# How we set the mean nearest-neighbour distance of Sc2AlInN4 (P-4m2) by changing the biaxial strain in the (001) plane

We used UPET 0.3.1 with PET-MAD-S 1.6+D3(BJ) to work out which biaxial strain in the (001) plane gave Sc2AlInN4 (P-4m2) a mean nearest-neighbour distance of 2.0446 Å, allowing 0.0004 Å either way. Only the settings -0.75, 0, +0.75 and +1.5 % are admissible for the calculations.

At 0 %, the starting point, the calculation gave 2.0394 Å. Since stretching a crystal usually moves its atoms apart, and our value was too low, we went to +1.5 % next. It came out at 2.0448 Å. This result was close enough to the target of 2.0446 Å, and the search ended after two runs. By interpolation between the runs, the setting for exactly 2.0446 Å was about +1.444 %.